One of 9 crystals of four elements is wanted whose mean nearest-neighbour distance is 1.769 Å within 0.040 Å. The mean nearest-neighbour distance comes from PBEsol runs in the unnamed plane-wave code, one crystal per run.

Already available for every candidate is its mean atomic mass:

| candidate | structure | mean atomic mass (u) |
|---|---|---|
| TiMo3CN3 | P3m1 | 48.72 |
| ZnSi2GeO7 | C2 | 27.83 |
| Cs2Pb2Br3Cl3 | Pmm2 | 102.63 |
| ZrSi2Ge3N8 | Pm | 34.10 |
| LiIn2AgTe4 | I-4 | 106.86 |
| SrCaTa2O6 | P4/mmm | 58.56 |
| Ti4In2BO | P-3m1 | 55.99 |
| ZrNb2VN4 | P3m1 | 48.00 |
| TaWMoAs3 | R3 | 114.25 |

In earlier results for crystals of four elements, mean atomic masses and mean nearest-neighbour distances mostly rise together: a higher mean atomic mass, a larger mean nearest-neighbour distance. The selection follows this trend. The calculation for ZrNb2VN4, the first candidate, yields 2.153 Å. Too high, so next comes a crystal with a lower mean atomic mass: ZnSi2GeO7, at 27.83 u. It gives 1.681 Å. A straight line through the last two results puts the target at a mean atomic mass of about 31.59 u. Nearest among the rest is ZrSi2Ge3N8 (34.10 u), which gives 1.794 Å. This is the crystal that was looked for. Total: three runs.